## Tuning the Young's modulus of ZnAlSbTe (R3m) through the share of Zn replaced by Mg

This section searches for the share of Zn replaced by Mg at which ZnAlSbTe (R3m) has a Young's modulus of 67.1 GPa, within 0.9 GPa. The runs use PBEsol in VASP. The data set covers 0, 33.3, 66.7 and 100 % and no intermediate settings.

The search opens with a run at 33.3 %, which gives 60.5 GPa. One run cannot show the direction, and this one came out too low. The next run, at 66.7 %, gives 54.1 GPa. Since the result moved in the wrong direction, 0 %, on the other side, is tried next and gives 67.2 GPa. That result is close enough to 67.1 GPa, and the search stops after three runs.